We ask which of 12 films that contain manganese has a surface energy of 2.252 J/m², within 0.050 J/m², and calculate the surface energy one candidate at a time with SevenNet-0 in SevenNet 0.13.0. Earlier calculations give the mean nearest-neighbour distance of each candidate, as the table lists.

| candidate | crystal structure | film | mean nearest-neighbour distance (Å) |
|---|---|---|---|
| MnFeCo2(110) | P4mm | 5.1 Å | 2.39 |
| MnFe5(100) | C2/m | 10.2 Å | 2.40 |
| MnAlInCu(110) | P4mm | 6.3 Å | 2.59 |
| MnFe2Ni9(0001) | P-3m1 | 18.2 Å | 2.48 |
| VMnAlB2(010) | Amm2 | 8.7 Å | 2.02 |
| MnRhSb(110) | half-Heusler | 10.6 Å | 2.61 |
| MnFe6(100) | C2/m | 13.3 Å | 2.41 |
| MnCo2Si(110) | Heusler | 5.9 Å | 2.37 |
| MnB2(11-20) | P6/mmm | 7.5 Å | 1.87 |
| BaMnCoGe2(010) | Fdd2 | 5.3 Å | 2.56 |
| MnSi(001) | P2_13 | 4.5 Å | 2.26 |
| CaMnSi(100) | P4/nmm | 7.9 Å | 2.50 |

The search draws on earlier results for films that contain manganese, in which the surface energy is mostly lower where the mean nearest-neighbour distance is larger.

MnAlInCu(110) comes first and gives 0.955 J/m². The value falls short, so we move to VMnAlB2(010), with a smaller mean nearest-neighbour distance of 2.02 Å. It returns 2.583 J/m². Since the value lies above the target, we choose a larger mean nearest-neighbour distance and calculate MnSi(001) (2.26 Å), which gives 1.689 J/m². The screening stops at this point. For the target of 2.252 J/m², the results so far and the guiding rule call for a mean nearest-neighbour distance between 2.02 Å and 2.26 Å. None of the candidates still untried lies in that interval. Of the crystals computed, VMnAlB2(010) comes closest, with 2.583 J/m².